We search among 11 crystals of space group P4mm for one with a mean nearest-neighbour distance of 2.6287 Å within 0.0300 Å, computing one candidate at a time with PBEsol in VASP. The candidates and their known mean atomic mass are:

```
candidate      mean atomic mass (u)
MnCr3GaSn                        67
TiNbPb2O6                        65
FeCoNi2                          58
AlGaCo2Cu2Ru2                    68
CoCu2Mo                          70
ScTaGe2Te2                      104
Sc2TaNbFe2Ru2                    85
MnFeNiPt                         91
YbTiWO6                          56
NiRuSi2                          54
BaSn2AsP                         96
```

For crystals of space group P4mm, earlier results link a higher mean atomic mass with a larger mean nearest-neighbour distance in most cases. The next choice relies on this.

1. We start with BaSn2AsP. The calculation gives 2.7736 Å.
2. Since the result is too high, we go to a lower mean atomic mass: Sc2TaNbFe2Ru2, at 85 u, gives 2.6481 Å.

The calculation for Sc2TaNbFe2Ru2 gives 2.6481 Å, which lies within the tolerance. The search ends after two runs.